Choice of share of Se replaced by Te for a required mean nearest-neighbour distance in MoSe2 (single layer)

The mean nearest-neighbour distance of MoSe2 (single layer) depends on the share of Se replaced by Te. Target: 2.595 Å, tolerance 0.010 Å. Each run is a PET-OMat-S calculation in UPET 0.3.1. Runs are possible at 0, 12.5, 62.5, 87.5 and 100 % only.

At 100 %, the first calculation gives 2.734 Å. Run one was made at an extreme setting and came out too high. That leaves settings on one side only. 87.5 % is next, with a result of 2.670 Å. The last two points, joined by a straight line, hit the target near 73 %. Next run: 62.5 %. Result: 2.622 Å. Still short of the target. We continue in the same direction to 12.5 % and get 2.557 Å. The target 2.595 Å sits between the results for 12.5 % and 62.5 %. These settings are neighbours, and no setting lies between them. Neither result is within the tolerance. Best result: 2.622 Å, from 62.5 %. Estimated crossing point on a straight line: about 42 %.

Run log, in chronological order:

| share replaced (%) | mean nearest-neighbour distance (Å) |
|---|---|
| 100 | 2.734 |
| 87.5 | 2.670 |
| 62.5 | 2.622 |
| 12.5 | 2.557 |